### Selecting a crystal by formation energy among crystals that contain indium

Which of 12 crystals that contain indium has a formation energy of -0.32 eV/atom, within 0.02 eV/atom? The formation energy is calculated with PBE in VASP, one candidate at a time. For every candidate, the mean atomic mass is known in advance:

| candidate | mean atomic mass (u) |
|---|---|
| VGaIn2 (P4_2/mnm) | 88 |
| Sc2AlInO6 (R3) | 33 |
| InAg9Sn2 (P-6m2) | 110 |
| GaIn2AsP2 (P3m1) | 73 |
| ScGaInN3 (C2/m) | 45 |
| InAuSn3 (Cc) | 134 |
| LiIn2Rh (Heusler) | 85 |
| Al2In3Sb5 (C2) | 101 |
| InNi6As (P4/mmm) | 68 |
| Y8In3Ni (P6_3mc) | 93 |
| AlIn3AsP3 (R3m) | 67 |
| ScInGeTe4 (Cmme) | 106 |

For crystals that contain indium, earlier results indicate that the formation energy is mostly higher where the mean atomic mass is higher, which informs the choice of candidate.

Starting with Al2In3Sb5, the formation energy comes out as -0.14 eV/atom. VGaIn2 follows, as its mean atomic mass of 88 u is lower and the last result was too high. The result is 0.03 eV/atom. Against the rule of thumb, VGaIn2 lies further from the target, which shows that mean atomic mass alone does not decide. The search continues. Since the result is too high, GaIn2AsP2 is chosen for its lower mean atomic mass (73 u). It gives -0.27 eV/atom. Drawing a straight line through the last two results points to a mean atomic mass of about 70 u. InNi6As, with 68 u, is nearest among those left and gives -0.14 eV/atom. Contrary to the rule of thumb, the value for InNi6As is further from the target, so more than mean atomic mass matters. The search proceeds. Since the result is too high, ScGaInN3 is chosen for its lower mean atomic mass (45 u). It gives -0.47 eV/atom. From a linear estimate through the last two results, the target lies near a mean atomic mass of 55 u. The closest remaining candidate is AlIn3AsP3, at 67 u, giving -0.31 eV/atom. This is within the tolerance of the target, so this crystal is the one sought.